# CsCaBr3 (cubic perovskite): strain along [001] under uniaxial stress required for a specified mean nearest-neighbour distance

For CsCaBr3 (cubic perovskite), the strain along [001] under uniaxial stress is varied until the mean nearest-neighbour distance reaches 3.0734 Å within 0.0004 Å. All runs use r2SCAN+D3(BJ) in GPAW 26.7.0. The set of permitted settings is limited to -0.5, 0, +0.5 and +1 %.

At -0.5 %, the first run yields 3.0660 Å. 0 % is chosen next because the value is too low and stretching a crystal usually moves its atoms apart. The calculation returns 3.0725 Å.

The direction was right, the step too small. Continuing to +0.5 % gives 3.0736 Å. This is within the tolerance of the target, and the search ends after three runs. An interpolation between the runs puts the exact target of 3.0734 Å near +0.409 %.

The following table records every run in the sequence in which it was carried out.

```
strain (%)	mean nearest-neighbour distance (Å)
-0.5	3.0660
0	3.0725
0.5	3.0736
```